The task is to identify which of 11 crystals of space group R-3m that contain nitrogen has a minimum direct gap of 1.14 eV, within 0.06 eV. The minimum direct gap is calculated for one candidate at a time with LDA in SIESTA 5.4.2. The geometries were taken from an earlier relaxation with PBE. The table below lists the known mean atomic mass for each candidate.

| candidate | mean atomic mass (u) |
|---|---|
| Y3GaN4 | 49.1 |
| Y2Sc2Al3N7 | 31.9 |
| ScAlN2 | 25.0 |
| Y3AlN4 | 43.7 |
| Y3Ga2N5 | 47.6 |
| Sc3Ga2N5 | 34.4 |
| ZrRuN2 | 55.1 |
| Y3InN4 | 54.7 |
| Al3Ga2N5 | 29.0 |
| Sc3InN4 | 38.2 |
| CaCN2 | 20.0 |

Previous results for crystals of space group R-3m that contain nitrogen suggest that a higher mean atomic mass is mostly accompanied by a smaller minimum direct gap. The next candidate is chosen on this basis.

The initial candidate is Sc3InN4, which gives 1.57 eV.

With the result too high, a candidate with a higher mean atomic mass is selected, namely Y3AlN4 at 43.7 u. It yields 1.12 eV.

The search is therefore complete, with this crystal as the result after two runs.